This section follows a search for the strain along [100] under uniaxial stress at which the band gap of ZrTi3O8 (Pm) equals 3.03 eV within 0.01 eV, using PBEsol in ABINIT 10.8.3. The calculations can only be run at the following settings: -2, -1, 0, +1 and +2 %.

A first calculation at 0 % yields 2.97 eV.

Too low, then. To learn which way to go, a second run is made at -1 %, and it gives 3.03 eV.

This is within the tolerance of the target, so the search ends here.